### Finding the pressure at which TiS2 (R-3m) reaches a given volume per atom

At what pressure does the volume per atom of TiS2 (R-3m) reach 19.00 Å³, to within 0.09 Å³? We answer this with calculations using r2SCAN+D3(BJ) in VASP. Only the settings 0, 1, 2, 3 and 4 GPa are open to calculation, so the search proceeds over this list alone.

The first run, at 1 GPa, gives 20.23 Å³. At this stage the value is too high. It is known that pressure lowers the volume per atom, and so the setting 2 GPa should bring the value closer to the target. The run gives 19.77 Å³.

A straight line through the last two runs reaches the target at about 3.7 GPa. The nearest available setting is 4 GPa, and it gives 19.03 Å³. At 4 GPa we obtain 19.03 Å³, within the tolerance of the target, and the search is complete after three runs.